It was to be determined which of 9 crystals of space group C2/m has a volume per atom of 14.278 Å³ within 0.200 Å³. Candidates were calculated one after the other using Quantum ESPRESSO 7.5 at the PBEsol level.

The table below gives the previously known mean atomic mass of each candidate.

| candidate | mean atomic mass (u) |
|---|---|
| Zr2W3Si4 | 94.0 |
| V2Mn2O7 | 29.4 |
| W2Mo3 | 131.1 |
| Ca3V2O8 | 26.9 |
| Na2LiRh3O6 | 38.1 |
| In2Cu | 97.7 |
| Ta6WSi7 | 104.7 |
| YSc2N3 | 36.8 |
| Nb2Co7 | 66.5 |

Earlier results for crystals of space group C2/m show that those with a higher mean atomic mass mostly have a larger volume per atom. This is used to guide the choice of candidates.

1. The search was started with Nb2Co7. Its volume per atom was found to be 11.683 Å³.
2. A result below the target was obtained, so Ta6WSi7 was selected, having a higher mean atomic mass of 104.7 u. The calculation gave 15.690 Å³.
3. A linear estimate from the last two results placed the target at a mean atomic mass of about 91.2 u. The nearest candidate left was Zr2W3Si4 (94.0 u), which gave 15.571 Å³.

The search was stopped after three runs. As follows from the results collected and the rule applied, the wanted crystal should have a mean atomic mass between 66.5 u and 94.0 u. No candidate in this interval remains to be tried. Of the values obtained, 15.571 Å³ for Zr2W3Si4 came closest to 14.278 Å³.